This section searches 10 crystals that contain silicon for one with a mean nearest-neighbour distance of 2.535 Å, to within 0.010 Å. Candidates are calculated one at a time with PBEsol in VASP. For all candidates the mean atomic mass is available in advance, as shown below.

```
candidate	structure	mean atomic mass (u)
VFeSi	half-Heusler	45
BaSi2	R-3m	64
PtRuRe2Si2	Pmn2_1	121
ZrTaW2Si4	Pm	94
Mn2Al2SiGe	P4mm	44
HfSiGe2O8	Cmm2	40
CoRu2Si6	P-3m1	48
V3Co2RuSi3	Imm2	51
TiAgSi2	P4/nmm	53
Co7PdSi4	Pmm2	53
```

For crystals that contain silicon, it is known from earlier results that the mean atomic mass and the mean nearest-neighbour distance mostly rise together: those with a higher mean atomic mass tend to have a larger mean nearest-neighbour distance. This served as a guide in choosing.

1. As a starting point, Mn2Al2SiGe is calculated, giving a mean nearest-neighbour distance of 2.454 Å.
2. This is too low, so a crystal with a higher mean atomic mass is tried next: Co7PdSi4, whose mean atomic mass is 53 u. It gives 2.297 Å.
3. The calculation for Co7PdSi4 departs from the expected trend and moves away from the target. This indicates that other factors besides the mean atomic mass play a part. The search continues with the remaining candidates. Since the result lies below the target, the next candidate should have a higher mean atomic mass. This is ZrTaW2Si4, with 94 u, and its calculation gives 2.531 Å.

This crystal is therefore the one that was sought, found after three runs.